Finding the strain along [010] under uniaxial stress that gives Fe4Co3Pt (Cmmm) the transverse strain I want

Which strain along [010] under uniaxial stress brings the transverse strain of Fe4Co3Pt (Cmmm) to 0.43 %, within 0.09 %, can be answered with PBE calculations in VASP, and that is what was done here. We can run the calculation at -2, -1, +1 and +2 % and at no other setting.

Starting at −2 %, the calculation yields 0.91 %. Because a crystal that is stretched in one direction usually shrinks across it, a result that is too high points toward +1 %. Running that setting gives −0.46 %. From a straight line through the last two runs, the target should be met at around −0.9 %. The closest setting is −1 %, and it gives 0.46 %. That is within the tolerance of the target, so the search stops here.